**Setting the maximum atomic spin moment of CuRh (Pmma) through the strain along [010] under uniaxial stress**

Take CuRh (Pmma). We change its strain along [010] under uniaxial stress until the maximum atomic spin moment is 0.665 μB, within 0.004 μB. The calculations are PBE, done in VASP. The catch is that runs exist for -2.4, -1.2, 0, +1.2 and +2.4 % and for nothing in between.

First try: +1.2 %. That gives 0.679 μB. The result is too high. We need a second point to see the trend. At −1.2 % we get 0.646 μB. Use the last two points for a linear estimate. That gives about +0.2 %. The available setting nearest to it is 0 %, with 0.664 μB. That is close enough to the target. The search took three runs.